Which of these 11 crystals of space group Cmmm that contain oxygen has a maximum zone-centre phonon frequency without LO shift of 633.6 cm⁻¹, within 10.0 cm⁻¹? We find out by calculating one candidate after another with PET-OMat-S in UPET 0.3.1. For every candidate, the mean nearest-neighbour distance is available from earlier calculations. They are listed below.

| candidate | mean nearest-neighbour distance (Å) |
|---|---|
| GeTeO4 | 1.9843 |
| SnTeO4 | 2.1239 |
| TiCrO4 | 1.9452 |
| Ta2NiO6 | 1.9643 |
| NbTeO | 2.3383 |
| MoTe2O9 | 1.9153 |
| NbV3O8 | 1.9646 |
| Si3GeO8 | 1.7896 |
| MoSe2O9 | 1.8322 |
| MoS2O9 | 1.6913 |
| BaCd3O4 | 2.3196 |

For crystals of space group Cmmm that contain oxygen, earlier results point one way: a larger mean nearest-neighbour distance mostly comes with a lower maximum zone-centre phonon frequency without LO shift. The choice of candidate follows this.

First candidate: BaCd3O4. Its maximum zone-centre phonon frequency without LO shift comes out at 496.9 cm⁻¹. Since that is too low, we pick a crystal with a smaller mean nearest-neighbour distance, namely SnTeO4 at 2.1239 Å. It gives 604.7 cm⁻¹. Too low, so we go to a smaller mean nearest-neighbour distance: GeTeO4 (1.9843 Å), which gives 631.9 cm⁻¹. That fits, so the search stops with this crystal after three runs.